# The thickness of a film with (11-20) faces at which ZnSiN2 (P3m1) reaches a target ionisation energy

This section records a search for the thickness of a film with (11-20) faces that brings the ionisation energy of ZnSiN2 (P3m1) to 5.39 eV, with a tolerance of 0.02 eV. All runs use PBE in GPAW 26.7.0. Calculations are available only at the following settings: 4.6, 6.1, 7.7 and 9.2 Å.

The search begins at 9.2 Å, which gives 5.13 eV. The search proceeds to 7.7 Å and obtains 5.20 eV. This follows from the first run, made at the edge of the range, having returned too low a value, which left only one side to explore. Continuing in the same direction, the next run is made at 6.1 Å, and gives 5.38 eV. This is within the tolerance, and the search ends after three runs.

For reference, the runs described above are tabulated here in the order in which they were performed.

| thickness (Å) | ionisation energy (eV) |
|---|---|
| 9.2 | 5.13 |
| 7.7 | 5.20 |
| 6.1 | 5.38 |